Locating a target transverse speed of sound within crystals that contain silicon

The transverse speed of sound of 9 crystals that contain silicon is computed candidate by candidate at the MACE-MPA-0 level in MACE 0.3.16 until a value of 3.713 km/s within 0.060 km/s is obtained.

The mean atomic mass of each candidate, known beforehand, is listed below.

| candidate | structure | mean atomic mass (u) |
|---|---|---|
| Ga2SiO5 | Pnma | 31 |
| CoPtSi2 | Pmc2_1 | 78 |
| Hf4TiSi2SnO16 | P-4m2 | 50 |
| MnCdCoSi | P4mm | 64 |
| Pt6Si2Ge | P31m | 144 |
| Si5Sn | P2/m | 43 |
| Co2NiRuSi8 | R3m | 42 |
| Pt2SiGe | P2_1/c | 123 |
| ZrHf3Si4 | Cmc2_1 | 92 |

Among crystals that contain silicon, a lower transverse speed of sound has mostly been found together with a higher mean atomic mass in earlier work. The selection is guided accordingly.

For Hf4TiSi2SnO16, chosen as the starting candidate, the transverse speed of sound is found to be 3.055 km/s.

Since this result is too low, a crystal with a lower mean atomic mass is selected next: Ga2SiO5, with 31 u, which gives 3.712 km/s.

This result is within the tolerance, so this crystal was identified as the one sought.